For ZnCdSeS (Pmm2), we look for the strain along [010] under uniaxial stress that brings the minimum direct gap to 1.51 eV, within 0.01 eV. Each run uses r2SCAN in VASP. The structures we start from come out of an earlier relaxation with PBEsol, not with the method used here. Here the calculations cover 0, +1.2, +2.4 and +3.6 % and no other settings.

The first run, at +3.6 %, gives 1.43 eV. Starting at an end of the range, we get a value that is too low. That leaves one direction to search in. +1.2 % comes next and gives 1.49 eV.

We take a linear estimate through the last two runs: about +0.4 %. The nearest available setting, 0 %, gives 1.52 eV. We are within the tolerance now, so we can stop. In total it takes three runs.

The table below lists every run from above, in the order we ran them.

| strain (%) | minimum direct gap (eV) |
|---|---|
| 3.6 | 1.43 |
| 1.2 | 1.49 |
| 0 | 1.52 |